Which pressure gives CsPbHCO3 (P-6m2) a lattice parameter a of 5.3207 Å, within 0.0060 Å? Runs with PBEsol in Quantum ESPRESSO are used to find it. Runs are available only at 0, 1.5, 3 and 4.5 GPa.

Starting at 0 GPa, the calculation gives 5.4115 Å. The last result was too high. The next setting was chosen on the side indicated by a known effect. That effect is that pressure usually shortens the lattice parameters. With 3 GPa, the value is 5.3193 Å.

The search finished after two runs. The last result is within the tolerance. The runs, interpolated, reach exactly 5.3207 Å at about 2.95 GPa.